The aim is to find the share of Sn replaced by Ge at which Sn2SeS3 (R-3m) has a longitudinal speed of sound of 4.14 km/s, within 0.03 km/s. Method: LDA in the unnamed plane-wave code. The search is limited to 0, 25, 50, 75 and 100 %, as runs at other settings are not possible.

The first run, at 75 %, gives 4.44 km/s. Too high. One point gives no direction, so the next run is at 100 %, with 4.56 km/s. That step made things worse. At 50 %, on the opposite side, the result is 4.29 km/s. A straight line through the two latest runs points to about 22 %. The run at 25 %, closest to it, gives 4.16 km/s. That result is close enough to 4.14 km/s. The search stops after four runs.

The table gives every run from this text in the order it was made.

| share replaced (%) | longitudinal speed of sound (km/s) |
|---|---|
| 75 | 4.44 |
| 100 | 4.56 |
| 50 | 4.29 |
| 25 | 4.16 |